Below, the share of As replaced by P is varied for CaCdAsCl (P-6m2) until its mean nearest-neighbour distance lies within 0.0010 Å of 2.6464 Å. The calculations were done in UPET with PET-OMat-S+D3(BJ). Calculations are available only at the following settings: 0, 25, 50, 75 and 100 %.

We start at 75 %, which gives 2.6430 Å.

The result is below the target. A single run does not tell us the direction, so a second one follows at 25 %, giving 2.6585 Å.

The target lies between the results at 25 % and 75 %, so the next run is at 50 %, between the two. It gives 2.6467 Å.

With this result the target of 2.6464 Å is met, and the search ends.